Pressure as a control on the lattice thermal conductivity at 300 K of GaAlAs2 (P-4m2)

Using PET-OMat-S in UPET 0.3.1, we searched for the pressure giving a lattice thermal conductivity at 300 K of 35.73 W/(m K) for GaAlAs2 (P-4m2), to within 0.20 W/(m K). The available runs covered 0, 1, 2 and 3 GPa and no other settings.

A first run at 0 GPa gave 33.89 W/(m K). Because the first run, at an extreme setting, already gave a value that was too low, the search could only move in one direction. 2 GPa came next and gave 36.39 W/(m K). With the target between the values at 0 GPa and 2 GPa, the next choice was 1 GPa. This gave 35.35 W/(m K). The search ended without a match. 1 GPa and 2 GPa were adjacent settings whose results bracketed 35.73 W/(m K), yet both fell outside the tolerance. 1 GPa came closest with 35.35 W/(m K). Linear interpolation put the target at roughly 1.4 GPa.